Here is a search problem. For BN (P6_3/mmc), at which biaxial strain in the (0001) plane does the band gap come to 4.68 eV within 0.02 eV? The runs use HSE06@PBE in GPAW. All crystal structures were first relaxed with rev-vdW-DF2, and the calculations were then done on those structures. For this exercise, a calculation can be done at -1.5, 0, +1.5 and +3 %, but not in between or beyond these values.

At 0 %, the first calculation gives 4.82 eV. We are above the target and need a second point to find the direction. At +3 %, the result is 4.57 eV. The last two runs define a straight line that meets the target at around +1.7 %. At +1.5 %, the closest setting, we get 4.69 eV. That is within the tolerance of the target, so no further runs are needed.

The runs described above are summarised below, from first to last.

| strain (%) | band gap (eV) |
|---|---|
| 0 | 4.82 |
| 3 | 4.57 |
| 1.5 | 4.69 |